Search for the biaxial strain in the (100) plane that gives LiInO2 (I4_1/amd) a target minimum direct gap

For LiInO2 (I4_1/amd), the biaxial strain in the (100) plane is varied until the minimum direct gap equals 2.34 eV within 0.01 eV. All runs use PBEsol in FLEUR MaX-R8.1. No settings other than 0, +1.2, +2.4 and +3.6 % are available for runs.

The search begins at 0 %, which gives 2.54 eV. An extreme setting was used first and produced a result above the target. Only one side of the range is left to search. +1.2 % gave 2.49 eV. The step went the right way and fell short, so +3.6 % is tried next. It gives 2.34 eV. With this, the target of 2.34 eV is matched within the tolerance. The search ends here.